Searching crystals of space group I-42m for a given density

This section looks for one among 14 crystals of space group I-42m with a density of 7.88 g/cm³, within 0.10 g/cm³. Candidates are calculated one at a time with PBEsol in GPAW.

The mean atomic mass is already known for all candidates. It is given in the table below.

| candidate | mean atomic mass (u) |
|---|---|
| VCu3S4 | 46 |
| SiGe2C5 | 29 |
| Tl2NiPbTe4 | 148 |
| MgZn3O4 | 36 |
| Na2CdSnTe4 | 98 |
| ZnAu2SnS4 | 88 |
| Zr3GeO8 | 40 |
| Hg4Te3Se | 158 |
| NaLaZr2O6 | 44 |
| In4SbAs3 | 101 |
| AlAuHg2S4 | 94 |
| Zr3HfS8 | 59 |
| ZnIn2Se4 | 87 |
| ZnIn2S4 | 60 |

Earlier results for crystals of space group I-42m show that those with a higher mean atomic mass mostly have a higher density. This guides the choice. The search begins with In4SbAs3, which gives 5.66 g/cm³. This falls short of the target. The next crystal, Hg4Te3Se, has a higher mean atomic mass of 158 u. Its result is 7.93 g/cm³. That matches the target. No further crystal needs to be checked.